### Screening crystals of three elements by band gap

Task: among 16 crystals of three elements, find one with a band gap of 7.48 eV, within 0.20 eV. Each candidate is calculated separately with HSE06@PBE in GPAW 26.7.0. The crystal structures were relaxed beforehand with PBEsol, a different method from the one used for these values.

Below, the known mean atomic mass of each candidate is listed:

```
candidate,mean atomic mass (u)
ZrMoO5 (I4mm),38
MgBe3O4 (Pm),14
Si2SnC3 (P3m1),35
Ge3SnO8 (C2/m),39
Al3InSb4 (P-4m2),85
Hf2GeN4 (P2_1/m),69
Mg4Zn3O7 (Cm),29
Ca4Cl5F3 (P-43m),33
Cd2SeS (Pmn2_1),84
KSbO2 (R-3m),48
NbGaO4 (C2/m),38
K4BrF3 (Pm-3m),37
La2TeS2 (I4/mmm),94
W3MoO12 (P4/mmm),52
ZrSi2N4 (Pm),29
ZnSiN2 (R-3m),30
```

The choice is guided by earlier results for crystals of three elements, where a smaller band gap is mostly found together with a higher mean atomic mass. We start with Al3InSb4. Its band gap comes out as 1.56 eV. Since the result is too low, we pick a crystal with a lower mean atomic mass, namely MgBe3O4 (14 u), and get 7.41 eV. The search among the candidates therefore ends with this crystal, whose result lies within the tolerance.